Crystals that contain oxygen: matching a target mean nearest-neighbour distance

Target: a mean nearest-neighbour distance of 1.8155 Å, within 0.0200 Å. The candidates are 12 crystals that contain oxygen. Their mean nearest-neighbour distance is calculated one by one with CHGNet 0.3.0+D3(BJ) in the chgnet package. Each candidate's mean atomic mass is given in the following table.

```
candidate,structure,mean atomic mass (u)
Zn5CdO6,Cm,44.6
MgSn5O6,P4mm,59.5
TiGeN2O,Cc,32.9
BaSnO3,cubic perovskite,60.8
MgZn5O6,P3m1,37.3
LaClO,P4/nmm,63.5
Zr2HfTiO8,I-4,44.7
BaSrZr2O6,Imm2,50.3
SiO2,Fd-3m,20.0
Al2O3,C2/m,20.4
HfGeO4,Cmmm,52.5
Zr2TiPb3O9,Cm,66.4
```

Earlier results cover crystals that contain oxygen. In them, a larger mean nearest-neighbour distance usually accompanies a higher mean atomic mass. That trend guides which candidate comes next. The opening candidate is MgSn5O6, with a result of 2.1691 Å. Too high. The next pick is MgZn5O6, whose mean atomic mass is lower, at 37.3 u. The result is 1.9846 Å. This lies above the target. The search moves to a lower mean atomic mass. The candidate is TiGeN2O (32.9 u), and it gives 1.8088 Å. It matches the target of 1.8155 Å. The search stops after three runs.